Among 11 crystals of space group P-62m, a crystal with an elastic constant C13 of 60 GPa, within 5 GPa, was sought. The elastic constant C13 was calculated for one candidate at a time with SevenNet-l3i5 in SevenNet. The candidates and their mean nearest-neighbour distances, as obtained in earlier calculations, are as follows.

| candidate | mean nearest-neighbour distance (Å) |
|---|---|
| Zr3Au4Pb2 | 2.89 |
| MnCoP | 2.26 |
| Sc3TiO6 | 1.97 |
| Zr3Cu3AuPb2 | 2.67 |
| ZrHfMn2Si2 | 2.53 |
| Ta4Ru2C3N3 | 2.11 |
| Ru2P | 2.28 |
| Ta5VN6 | 2.05 |
| YGaTl | 2.95 |
| Zr6In2Ni | 2.86 |
| Mo4P2C | 2.23 |

The choice of candidates relied on earlier results for crystals of space group P-62m, in which the elastic constant C13 is mostly lower where the mean nearest-neighbour distance is larger.

Starting with Ru2P, the elastic constant C13 comes out as 201 GPa. Since the value exceeds the target, Zr3Au4Pb2 was taken next because of its larger mean nearest-neighbour distance of 2.89 Å. The result is 82 GPa. Too high. Moving to a larger mean nearest-neighbour distance, the next candidate is YGaTl (2.95 Å), which yields 57 GPa. The result matches the target of 60 GPa within the tolerance, so this is the crystal sought.